**Adjustment of biaxial strain in the (0001) plane to reach the required in-plane stress of Ru (hcp)**

The objective was an in-plane stress of −13.764 GPa (tolerance 1.000 GPa) for Ru (hcp), adjusted through the biaxial strain in the (0001) plane. Runs were done in GPAW with LDA. Runs were possible only at -1.6, -0.8, +0.8 and +1.6 %.

The first run, at +0.8 %, gave 5.707 GPa. The last result was too high. The next setting, −0.8 %, was chosen on the side indicated by the fact that more stretching needs more tensile stress. It gave −6.285 GPa. A straight line through the last two runs reached the target at about −1.80 %. The nearest available setting was −1.6 %, which gave −13.207 GPa. The tolerance was met, and the search ended here.